The task is to set the pressure so that the lattice parameter c of Li16Sb2N8O (R-3) is 24.73 Å, give or take 0.04 Å. We use PBE calculations in VASP 6.6.1. Only the following settings are possible for the runs: 0, 3, 6 and 9 GPa.

We begin with a run at 0 GPa. It gives 25.60 Å.

It is known that pressure usually shortens the lattice parameters. The current value is too high, so the next setting was 3 GPa. This run gave 25.26 Å.

We draw a straight line through the last two results. It meets the target at about 7.7 GPa. So we run at 9 GPa, the closest available setting, and get 24.74 Å.

That is close enough to the target of 24.73 Å. The search stops here.